The strain along [100] under uniaxial stress at which In3Sb2P (Imm2) reaches a target transverse strain

At which strain along [100] under uniaxial stress does the transverse strain of In3Sb2P (Imm2) come to -0.456 %, within 0.040 %? We determine this with revPBE+D3 in SIESTA. The available settings are -1.5, -0.75, +0.75 and +1.5 %, and no others.

We start at +0.75 % and obtain -0.214 %.

The current result is too high. It is known that a crystal that is stretched in one direction usually shrinks across it. The search accordingly steps to +1.5 %, where the value becomes -0.431 %. At +1.5 % we reach -0.431 %, close enough to -0.456 %, so the search stops after two runs.